Among 9 crystals that contain hafnium, a crystal with a band gap of 6.7 eV, within 0.2 eV, is sought. The candidates are calculated individually with HSE06 in VASP. The structures used here are those obtained from an earlier relaxation with PBE.

The mean atomic mass of each candidate is already known and is listed below.

```
candidate,structure,mean atomic mass (u)
KLaHfTiO6,F-43m,50
HfSiSe,P4/nmm,95
HfGeO4,P-42_1m,53
HfSn3O8,C2,55
HfSi3O8,C2,33
Hf2Si2SeS,P4mm,87
ZrHfTi2O8,P2,41
Sc2HfPbO6,Pmn2_1,57
ZrHfO4,I4_1/a,56
```

In earlier results for crystals that contain hafnium, the mean atomic mass and the band gap mostly move in opposite directions, so that a higher mean atomic mass tends to accompany a smaller band gap. This informs the choice of candidate.

HfSiSe is calculated first. Its band gap is 0.0 eV. The result is too low, so a crystal with a lower mean atomic mass is taken next: ZrHfTi2O8, with a mean atomic mass of 41 u. It gives 4.3 eV. Being too low, the last result points to a lower mean atomic mass. HfSi3O8, with 33 u, is calculated next and gives 6.8 eV. This is the crystal that was sought, and the search ends here.